Problem: at which strain along [11-20] under uniaxial stress does the volume per atom of Sr2HN (R-3m) reach 19.68 Å³, within 0.02 Å³? I answer this with vdW-DF-cx calculations in SIESTA. I can only carry out calculations at -1.2, 0, +1.2 and +2.4 % and at no other setting.

A first run at 0 % yields 19.43 Å³. With the value too low, I use the fact that stretching a crystal usually gives it more volume and pick +1.2 % next. This gives 19.56 Å³.

A straight line through the last two runs reaches the target at about +2.3 %. The nearest available setting is +2.4 %, which gives 19.69 Å³. The result lies within the tolerance, and I end the search.